### Target maximum zone-centre phonon frequency without LO shift for MgO2 (Pa-3): a search over strain along [001] under uniaxial stress

This workflow looks for the strain along [001] under uniaxial stress that brings the maximum zone-centre phonon frequency without LO shift of MgO2 (Pa-3) to 895.1 cm⁻¹, allowing a deviation of 0.8 cm⁻¹, and answers the question with PBEsol calculations in the unnamed code. The available settings are -3, -1.5, 0, +1.5 and +3 %, and runs at any other setting are not possible.

The initial run is made at 0 % and returns 904.0 cm⁻¹.

Because the result is too high and one run cannot tell which way to go, −1.5 % is tried as a second setting, giving 907.9 cm⁻¹.

Following a straight line through the previous two runs, the target should lie near +3.4 %. The nearest setting that can be used is +3 %, and it yields 895.2 cm⁻¹.

This result lies within the tolerance around the target of 895.1 cm⁻¹, so the search stops here after three runs.